This search looks for the strain along [001] under uniaxial stress that brings the volume per atom of Ta4VCN4 (Cm) to 10.73 Å³, within 0.02 Å³, using PET-MAD-S 1.6 in UPET 0.3.1. Runs are possible only at -3, -1.5, 0, +1.5 and +3 %.

Run one is at 0 % and gives 10.53 Å³. Next run: +3 %, chosen because the value is too low and stretching a crystal usually gives it more volume. It gives 10.72 Å³. This is within the tolerance, so the search ends.